Screening crystals of space group Pm-3 for a wanted value of maximum zone-centre phonon frequency without LO shift

Question: which of these 13 crystals of space group Pm-3 reaches a maximum zone-centre phonon frequency without LO shift of 257.8 cm⁻¹, within 6.0 cm⁻¹? I answer it by calculating candidates one by one with PBEsol in VASP 6.6.1.

The table below shows the mean nearest-neighbour distance for every candidate, taken from earlier calculations.

```json
[
  {"candidate": "Ti7Ir", "mean nearest-neighbour distance (Å)": 2.55},
  {"candidate": "Cr6InSi", "mean nearest-neighbour distance (Å)": 2.20},
  {"candidate": "NiRuMo6", "mean nearest-neighbour distance (Å)": 2.51},
  {"candidate": "Ta6SiGe", "mean nearest-neighbour distance (Å)": 2.61},
  {"candidate": "IrW7", "mean nearest-neighbour distance (Å)": 2.57},
  {"candidate": "Ta7Ir", "mean nearest-neighbour distance (Å)": 2.65},
  {"candidate": "Nb6BiSb", "mean nearest-neighbour distance (Å)": 2.69},
  {"candidate": "V6PdPt", "mean nearest-neighbour distance (Å)": 2.44},
  {"candidate": "AlPtMo6", "mean nearest-neighbour distance (Å)": 2.51},
  {"candidate": "NaScPd6O8", "mean nearest-neighbour distance (Å)": 2.07},
  {"candidate": "IrMo7", "mean nearest-neighbour distance (Å)": 2.56},
  {"candidate": "Ta6GeSn", "mean nearest-neighbour distance (Å)": 2.65},
  {"candidate": "Cr6CdGe", "mean nearest-neighbour distance (Å)": 2.22}
]
```

In earlier results for crystals of space group Pm-3, the maximum zone-centre phonon frequency without LO shift is mostly lower when the mean nearest-neighbour distance is larger. This tells me which candidate to try. I start with Nb6BiSb, whose maximum zone-centre phonon frequency without LO shift comes out as 238.7 cm⁻¹. To bring the value up I need a smaller mean nearest-neighbour distance, so I calculate Ta7Ir (2.65 Å) and find 243.3 cm⁻¹. Too low. I move to a smaller mean nearest-neighbour distance and choose IrW7 (2.57 Å), which gives 257.3 cm⁻¹. With this I have found the crystal for the target of 257.8 cm⁻¹ after three runs.